Tuning the maximum zone-centre vibration frequency of Cu2IBr (P3m1) through the share of Br replaced by F

The aim of this part of the work was to locate the share of Br replaced by F for which the maximum zone-centre vibration frequency of Cu2IBr (P3m1) equals 375.3 cm⁻¹ within a tolerance of 10.0 cm⁻¹. The calculations were carried out with PBEsol in the unnamed code. Since runs are possible only at 0, 33.3, 66.7 and 100 %, the answer is restricted to these values.

Starting at 33.3 %, we obtain 301.1 cm⁻¹. As this falls short of the target and the direction of the dependence was not yet known, we made a second run at 0 % and obtained 175.4 cm⁻¹. From a linear estimate through the previous two runs, the target should lie at about 53 %. The closest setting that can be used is 66.7 %, and it gives 331.4 cm⁻¹. Drawing a straight line through the last two points suggests that the target is reached at roughly 85 %. At the nearest available setting, 100 %, the calculation yields 379.9 cm⁻¹. This value lies within the tolerance, so the search was complete after four runs.